The question here is at which biaxial strain in the (10-10) plane the density of MoN (WC type) reaches 9.14 g/cm³, within 0.02 g/cm³. I answered it with PBE calculations in VASP. Only a fixed set of settings could be run, namely -3, -2, -1 and 0 %.

A first run at 0 % resulted in 8.95 g/cm³. The last result was too low, and because stretching a crystal usually lowers its density, the following run used −1 %. It returned 9.07 g/cm³. The last two runs, joined by a straight line, point to about −1.6 %. I therefore calculated at −2 % and obtained 9.19 g/cm³. This search found no suitable setting. For the neighbouring settings −2 % and −1 %, the results lie on either side of 9.14 g/cm³, each outside the tolerance. I take −2 %, at 9.19 g/cm³, as the closest, and linear interpolation suggests about −1.6 %.